## Finding a crystal with a chosen density among crystals that contain nitrogen

r2SCAN+D3(BJ)-ATM calculations in the unnamed plane-wave code, one candidate at a time, are used to find which of 17 crystals that contain nitrogen has a density of 11.7 g/cm³ to within 0.4 g/cm³.

Known mean atomic mass of each candidate:

```json
[
  {"candidate": "Ta2CN (P3m1)", "mean atomic mass (u)": 97.0},
  {"candidate": "HC2N3 (Cmc2_1)", "mean atomic mass (u)": 11.2},
  {"candidate": "H3C8NOF2 (P2_1/c)", "mean atomic mass (u)": 11.1},
  {"candidate": "AlGaB10As2N10 (P1)", "mean atomic mass (u)": 20.6},
  {"candidate": "SeC2S2N2 (Pnma)", "mean atomic mass (u)": 27.9},
  {"candidate": "Al3B5N8 (P3m1)", "mean atomic mass (u)": 15.4},
  {"candidate": "Sc3InN4 (P4/mmm)", "mean atomic mass (u)": 38.2},
  {"candidate": "MgGeN2 (I-42d)", "mean atomic mass (u)": 31.2},
  {"candidate": "ZrHf3N4 (Cmmm)", "mean atomic mass (u)": 85.3},
  {"candidate": "ZnH10C10I4N2 (P2_1/c)", "mean atomic mass (u)": 27.1},
  {"candidate": "BN (zinc blende)", "mean atomic mass (u)": 12.4},
  {"candidate": "YScGa6N8 (C2/m)", "mean atomic mass (u)": 41.5},
  {"candidate": "TaNbN2 (P-6m2)", "mean atomic mass (u)": 75.5},
  {"candidate": "Zr2HfAlN (Cmcm)", "mean atomic mass (u)": 80.4},
  {"candidate": "La4Se3N2 (Pnnm)", "mean atomic mass (u)": 91.2},
  {"candidate": "TiSiN2O (P2_1)", "mean atomic mass (u)": 24.0},
  {"candidate": "Ti2CN (R-3m)", "mean atomic mass (u)": 30.4}
]
```

Among crystals that contain nitrogen, a higher mean atomic mass has mostly gone with a higher density in earlier results. The search uses this to pick candidates. Starting with ZnH10C10I4N2: 2.8 g/cm³. To bring the value up, Ta2CN is chosen for its higher mean atomic mass (97.0 u). Result: 12.0 g/cm³. The result is close enough to 11.7 g/cm³, and the search ends with this crystal.